# Matching a wanted effective electron mass among crystals that contain tin

The question is which of 12 crystals that contain tin has an effective electron mass of 0.10 mₑ, within 0.02 mₑ. The effective electron mass is calculated with PBEsol in SIESTA 5.4.2, for one candidate at a time. The following table collects known values. It lists the band gap of each candidate, as found in earlier calculations.

```
candidate	band gap (eV)
CsNaSn2Cl6 (P4/mmm)	0.55
Hf2TiSnO8 (Immm)	1.67
Ge2SnCO8 (Cmm2)	0.64
SiSn3O8 (P3m1)	1.37
Ti2SnPb3O9 (Cm)	2.26
MoSnPbO6 (P312)	0.70
HfSnPb2O6 (P4/mmm)	2.36
Sn3N4 (P31c)	0.37
K4SnO4 (P-1)	2.47
Hf3SnO8 (P4/mmm)	1.54
SiGeSnN4 (Pm)	1.55
Sr2HfSnO6 (P4/m)	3.35
```

For crystals that contain tin, a larger band gap mostly goes with a larger effective electron mass. The search uses this as a guide. First, MoSnPbO6 is calculated. The result is 0.51 mₑ. The value is too high. So the search moves to a smaller band gap. The next candidate is Sn3N4 (0.37 eV), which gives 0.10 mₑ. That matches the target. No further crystal needs to be checked.